### Finding a crystal with a chosen density among crystals of space group R-3m that contain nitrogen

Out of 8 crystals of space group R-3m that contain nitrogen, the goal is one with a density of 3.99 g/cm³, within 0.07 g/cm³. Candidates are calculated one after another with r2SCAN in the unnamed code. The mean atomic mass is already known for every candidate, as listed below.

```
candidate	mean atomic mass (u)
ScGaN2	35.67
Zr3Ge3N8	43.12
Sc2GaIn2N5	45.93
HfTiN2	63.59
Ag5I2N	100.89
Sc2CN	28.98
HfSi5N8	30.78
Zr5C2N3	52.22
```

A rule of thumb from earlier work on crystals of space group R-3m that contain nitrogen: where the mean atomic mass is higher, the density is mostly higher. This guides the choice here.

The calculation for Zr5C2N3, the first candidate, gives 6.95 g/cm³.

Too high. A lower mean atomic mass should help, so Sc2CN is next, with a mean atomic mass of 28.98 u, and it gives 3.98 g/cm³.

So this crystal is the one, found after two runs.